## Candidates for a given product of resistivity and mean free path from crystals of space group Fd-3m

This search covers 9 crystals of space group Fd-3m. The target is a product of resistivity and mean free path of 8.58 ×10⁻¹⁶ Ω m², within 0.40 ×10⁻¹⁶ Ω m². r2SCAN calculations in the unnamed code are run for one candidate at a time.

The volume per atom of each candidate is known from earlier calculations. The values are listed below.

| candidate | volume per atom (Å³) |
|---|---|
| WMo | 15.8 |
| TiW | 16.0 |
| NaAu | 19.7 |
| NaIn | 24.6 |
| NaPd | 17.7 |
| LiCd | 18.6 |
| TaW | 16.8 |
| VW | 14.6 |
| LiZn | 14.2 |

Within crystals of space group Fd-3m, the volumes per atom and products of resistivity and mean free path from earlier results mostly rise together. A larger volume per atom thus points to a larger product of resistivity and mean free path. This guides which candidate is tried next.

We start with NaIn. The calculation gives 45.59 ×10⁻¹⁶ Ω m². The target is lower than this result. A candidate with a smaller volume per atom is therefore chosen. WMo, at 15.8 Å³, gives 8.33 ×10⁻¹⁶ Ω m². The target is reached with WMo, at 8.33 ×10⁻¹⁶ Ω m². This took two runs.